## The density of crystals of two elements and a search for a target value

This part looks for a crystal among 10 crystals of two elements whose density is 7.381 g/cm³, with a tolerance of 0.200 g/cm³. Candidates are calculated one after the other with PBE, using VASP 6.6.1. For every candidate, the mean atomic mass is already available, as shown below.

| candidate | mean atomic mass (u) |
|---|---|
| Pr4Hg (P-3m1) | 152.85 |
| Nb2B5 (Fd-3m) | 34.27 |
| GaCd (CsCl type) | 91.07 |
| B6N (Fm-3m) | 11.27 |
| Ho4S (I4_1/amd) | 138.36 |
| Ta2C3 (P4/mmm) | 79.59 |
| InSb4 (Im-3m) | 120.37 |
| RuB4 (C2/m) | 28.86 |
| Ga2O3 (C2/m) | 37.49 |
| Rb3Sn (Fm-3m) | 93.78 |

Among crystals of two elements, a higher mean atomic mass has mostly been found together with a higher density in earlier results, so this helped decide which candidate to try next.

For the first candidate, B6N, the calculated density is 2.514 g/cm³.

This is too low, so the next candidate has a higher mean atomic mass: Rb3Sn, with 93.78 u. It gives 3.081 g/cm³.

The value is too low. The next choice is therefore Pr4Hg, which has a higher mean atomic mass of 152.85 u, and its result is 7.350 g/cm³.

This matches the target of 7.381 g/cm³ within the tolerance, so the search among the crystals ends here.